We searched 12 crystals of four elements for one with a minimum direct gap of 1.12 eV, within 0.05 eV, calculating the minimum direct gap of each candidate in turn with TPSS in VASP 6.6.1. The calculations started from crystal structures that had been relaxed with PBE+D3(BJ). For all candidates, the mean atomic mass was available in advance, as listed in the following table.

```
candidate           mean atomic mass (u)
BiSbTeSe2 (R3m)                   123.26
Ga3InSe2S2 (P3m1)                  68.26
AlB3PN3 (P3m1)                     16.55
GaB3PN3 (Pmm2)                     21.89
BiSb3Te2Se4 (Pm)                  114.53
WMoSe2S2 (P3m1)                    83.64
GaTlSeS (P3m1)                     96.28
GaB3PN3 (P3m1)                     21.89
CdMoTeO6 (P-42_1m)                 47.99
WMoSe2S2 (Cm)                      83.64
InBi2SbS6 (Cm)                     84.69
BiSbTeSe2 (R-3m)                  123.26
```

Previous results for crystals of four elements pointed to a smaller minimum direct gap in those with a higher mean atomic mass, and this served as the guide for the search.

We started with GaB3PN3 (Pmm2), which gave 1.59 eV.

Since the value was too high, the next candidate had a higher mean atomic mass. This was CdMoTeO6, with a mean atomic mass of 47.99 u, and it gave 3.29 eV.

With CdMoTeO6, the result moved away from the target although the rule of thumb suggested otherwise, so the mean atomic mass was not the only factor at work. The search continued. With the result too high, we chose BiSbTeSe2 (R3m), whose mean atomic mass of 123.26 u was higher. Its calculation gave 0.41 eV.

The last two results, joined by a straight line, suggested a mean atomic mass of about 104.70 u. The next run was therefore for GaTlSeS, at 96.28 u, and gave 0.30 eV.

GaTlSeS did not follow the rule of thumb, and its result ended further from the target. The mean atomic mass therefore did not fully decide the outcome, and we carried on. Because the last result was too low, Ga3InSe2S2, with a lower mean atomic mass of 68.26 u, was calculated next and gave 1.09 eV.

This was the crystal we had been looking for, and the search ended there.